The question was which of 10 crystals that contain cobalt would give a density of 8.4 g/cm³, with a tolerance of 0.1 g/cm³. Candidates were calculated one after the other with PBE in VASP 6.6.1. The following table lists the mean atomic mass, already known for each candidate.

\begin{tabular}{lrr}
\hline
candidate & structure & mean atomic mass (u) \\
\hline
V2CoRuSi2 & Pmn2\_1 & 53.0 \\
Fe3Co5 & Pmm2 & 57.8 \\
Co2NiCu & P-6m2 & 60.0 \\
Mn2CoCuSn2 & P-6m2 & 78.3 \\
CdCo3O4 & P-4m2 & 44.2 \\
Co3NiSi3Ge & R3 & 49.0 \\
CoNiPd & P-6m2 & 74.7 \\
CoNi2WSi8 & P4mm & 48.7 \\
Li4CoCuO4 & P2/m & 21.4 \\
Al4CoNi2Rh & Pmmm & 48.4 \\
\hline
\end{tabular}

We used a trend seen in earlier results for crystals that contain cobalt: a higher mean atomic mass mostly went with a higher density.

The calculation for the first candidate, V2CoRuSi2, gave 6.8 g/cm³.

With the result too low, we chose Co2NiCu, whose mean atomic mass of 60.0 u was higher. Its calculation gave 8.9 g/cm³.

From the last two results, a linear estimate pointed to a mean atomic mass of about 58.3 u. Among the remaining candidates, Fe3Co5 was closest, with 57.8 u, and its result was 8.5 g/cm³.

This crystal met the requirement, and no further candidates were checked.